Using WC in SIESTA, I searched for the share of Sr replaced by Pb at which SrO (rock salt) has a volume per atom of 17.666 Å³, within 0.040 Å³. Runs were only possible at 0, 25, 50, 75 and 100 %, so the answer is limited to those points.

The first run, at 75 %, gives 17.433 Å³. To see which way to go from a value that is too low, a second run at 50 % is needed. It gives 17.227 Å³. Wrong direction. Going to the other side, at 100 %, gives 17.643 Å³. That matches 17.666 Å³ within tolerance, so the search is done.